Searching crystals that contain aluminium for a target formation energy

Which of 12 crystals that contain aluminium has a formation energy of −0.857 eV/atom, within 0.060 eV/atom? I calculate the formation energy with SevenNet-0 in SevenNet, one candidate at a time.

The table gives the volume per atom of each candidate, taken from earlier calculations.

| candidate | structure | volume per atom (Å³) |
|---|---|---|
| Al3Co2CuRu2 | P2/m | 12.746 |
| Al2NiPt | Pmn2_1 | 13.997 |
| La2LuAlO6 | P4/mmm | 13.084 |
| ScAlN2 | P3m1 | 12.526 |
| AlGa | CsCl type | 17.601 |
| V6AlGe | Pm-3 | 13.737 |
| GaAlSb2 | C222 | 24.020 |
| AlGa2P2N | Imm2 | 17.356 |
| AlGa3InSb5 | Imm2 | 31.366 |
| Al5CuWMo | P4/mmm | 14.802 |
| Al9Ru2 | P2_1/c | 16.389 |
| Al2Cu9Ru | P-3m1 | 12.544 |

My choice was guided by earlier results for crystals that contain aluminium. In these, a larger volume per atom mostly comes with a higher formation energy.

1. AlGa2P2N comes first, and its formation energy is −0.410 eV/atom.
2. Too high, so next comes Al2NiPt with a smaller volume per atom of 13.997 Å³, giving −0.816 eV/atom.

So this crystal is the one I was looking for, found after two runs.